Using VASP with PBEsol, we determined which share of B replaced by Ga brings the lattice parameter a of InBSb2 (P3m1) to 4.18 Å, allowing a deviation of 0.02 Å. Runs are available at 0, 25, 50, 75 and 100 % and at no other settings.

A calculation at 50 % gives a value of 4.29 Å. The value exceeds the target. To establish the direction of change, we ran a second calculation at 100 %, which yields 4.45 Å. The last two values, joined by a straight line, point to about 16 %. Since 25 % is the closest available setting, it was used next and gives 4.18 Å. This lies within the tolerance, and the search ends here.